### Selecting among lead-doped crystals by substitution energy

Which of 10 lead-doped crystals has a substitution energy of 1.01 eV, within 0.20 eV? To answer this, the substitution energy is calculated for one candidate at a time with PET-OMat-S+D3(BJ) in UPET. Values of the change in volume per atom for all candidates, obtained in earlier calculations, are collected in the table below.

```
candidate,crystal structure,defect,change in volume (%)
YAl2N3,P-3m1,"Pb-doped, cell of 24 atoms",5.503
Sb2Te2Se,R-3m,"Pb-doped, cell of 35 atoms",-0.288
LiZnP,half-Heusler,"Pb-doped, cell of 48 atoms",4.365
AlGa5Sb2As4,Cm,"Pb-doped, cell of 24 atoms",3.179
AlIn5As6,Cm,"Pb-doped, cell of 48 atoms",0.659
ScInSi2O7,C2,"Pb-doped, cell of 44 atoms",1.625
TiSnF8,Cmmm,"Pb-doped, cell of 40 atoms",4.272
YPtSb,half-Heusler,"Pb-doped, cell of 24 atoms",0.546
GaInS2,P6_3mc,"Pb-doped, cell of 32 atoms",0.831
BiSbBr6,R3,"Pb-doped, cell of 32 atoms",1.824
```

Earlier results for lead-doped crystals show that those with a larger change in volume per atom mostly have a higher substitution energy. This trend, which holds for lead-doped crystals, guides the choice of candidates.

The first calculation, for Pb-doped YAl2N3, yields 6.00 eV.

Too high, so the search moves to a smaller change in volume per atom. Pb-doped ScInSi2O7, at 1.625 %, yields 1.99 eV.

A linear estimate based on the last two results puts the required change in volume per atom at about 0.677 %. The nearest candidate left is Pb-doped AlIn5As6, with 0.659 %, and the calculation gives 0.97 eV.

Being within the tolerance, this crystal satisfies the search, and no further candidates are examined.